**Selection of a crystal by maximum atomic spin moment from crystals that contain indium**

Which of 15 crystals that contain indium has a maximum atomic spin moment of 2.65 μB, within 0.20 μB, is determined with PBE+U in VASP, the maximum atomic spin moment being calculated for one candidate at a time. The candidates are listed below together with their volume per atom, taken from earlier calculations.

\begin{tabular}{lrr}
\hline
candidate & structure & volume per atom (Å³) \\
\hline
InFeCo3O6 & Cm & 12.28 \\
MnIn2Pd3O8 & P-1 & 12.22 \\
Ca2In2FeO6 & C2/m & 13.84 \\
CrInO3 & Pnma & 11.04 \\
Cr2InSbO6 & R3 & 11.87 \\
Gd4In5Co2 & P2/m & 24.41 \\
GdGaIn5Pt3 & Pmmn & 21.70 \\
V2In4O9 & Pbam & 16.08 \\
EuMg2InPd3 & Pmmn & 21.32 \\
EuInPd & Pnma & 24.94 \\
BaInCoF7 & C2/c & 14.82 \\
Ga2InCo3O9 & Cmcm & 10.95 \\
GaInCo4O7 & P6\_3/mmc & 12.22 \\
SrVInO4 & Pnma & 12.81 \\
Gd5In2Bi6 & P2/m & 30.76 \\
\hline
\end{tabular}

Earlier results for crystals that contain indium indicate that a larger volume per atom mostly comes with a larger maximum atomic spin moment, and the candidates are chosen with this in mind.

The search starts with Gd5In2Bi6, giving 7.00 μB.

Too high a value is obtained, so the search moves to a smaller volume per atom. For BaInCoF7, with 14.82 Å³, the result is 2.78 μB.

This crystal is therefore the one sought, and the search is ended.